## SrF2 (Pnma): the thickness of a film with (001) faces required for a given ionisation energy

It was to be found at which thickness of a film with (001) faces the ionisation energy of SrF2 (Pnma) comes to 8.62 eV, within 0.07 eV. For this, calculations were run with PBEsol in VASP. The answer has to be looked for among 3.7, 7.4, 11.1 and 14.8 Å, since runs are possible at these settings only.

At 14.8 Å, the first run gave 7.23 eV. Since the first run already used an extreme setting and its value came out too low, the search could only continue in one direction. The next run was made at 11.1 Å, which gave 7.26 eV. Going further in the same direction, a run at 3.7 Å was made, giving 8.57 eV. The target of 8.62 eV is met within the tolerance, so no further runs were needed.